The band gap of CaMg2As2 (P-3m1) depends on the biaxial strain in the (0001) plane. We look for the biaxial strain in the (0001) plane that gives 1.146 eV, within 0.010 eV. For this we run PBEsol+D3(BJ) calculations in GPAW. The atomic positions and cells had already been relaxed with PBEsol. The runs are limited to -0.75, 0, +0.75 and +1.5 %.

The first setting tried is +0.75 %. It yields 1.087 eV. We are below the target. With one run, the trend is unknown. The next run is at -0.75 % and gives 1.219 eV. A linear estimate from the last two runs points to about +0.08 %. We take the nearest setting, 0 %. The result is 1.152 eV. This value is close enough to the target. No further runs are needed.